For B2AsN (P-4m2), the biaxial strain in the (110) plane is varied until the in-plane stress lies within 0.500 GPa of 4.999 GPa. The in-plane stress at each setting is calculated with r2SCAN in VASP. Runs are available only at -1, -0.5, +0.5 and +1 %.

At -0.5 %, the starting point, the result is -2.457 GPa. The current value is too low, and more stretching needs more tensile stress. This points to +0.5 % as the next setting. It gives 2.375 GPa.

From the last two runs, a straight line places the target at roughly +1.04 %, so the nearest available setting, +1 %, is run next and gives 4.667 GPa. This is within the tolerance, and the search ends.